Target minimum direct gap: candidates from sheets that contain selenium

Runs with revPBE in GPAW are made on 8 sheets that contain selenium, one candidate at a time, to find one with a minimum direct gap of 0.319 eV to within 0.040 eV. From earlier work, the mean nearest-neighbour distance of each candidate is as follows.

\begin{tabular}{lr}
\hline
candidate & mean nearest-neighbour distance (Å) \\
\hline
MoSe2 & 2.55 \\
HfSe2 & 2.70 \\
ScSbTeSe2 & 2.84 \\
ScBiTeSe2 & 2.87 \\
SnSeS & 2.71 \\
WSe2 & 2.56 \\
WMoSe4 & 2.55 \\
ScAsTeSe2 & 2.77 \\
\hline
\end{tabular}

The choice is steered by earlier results for sheets that contain selenium, in which mean nearest-neighbour distance and minimum direct gap mostly move in opposite directions, a larger mean nearest-neighbour distance going with a smaller minimum direct gap.

First up is SnSeS, which gives 0.591 eV. Too high. Moving to a larger mean nearest-neighbour distance, we try ScAsTeSe2 (2.77 Å), which gives 0.297 eV. This crystal meets the target of 0.319 eV, so no further candidates need checking.